At which biaxial strain in the (001) plane does NbWO5 (Amm2) reach a mean nearest-neighbour distance of 1.9642 Å, within 0.0030 Å? This is answered with SevenNet-0 calculations in SevenNet. Only the settings -2.4, -1.2, 0, +1.2 and +2.4 % are available for calculation.

The first run, at +1.2 %, gives 1.9555 Å. The last result was too low. The relevant physical fact is that stretching a crystal usually moves its atoms apart. Accordingly, +2.4 % was chosen next. This run gave 1.9658 Å. The deviation from 1.9642 Å is within the tolerance. In total, the search took two runs.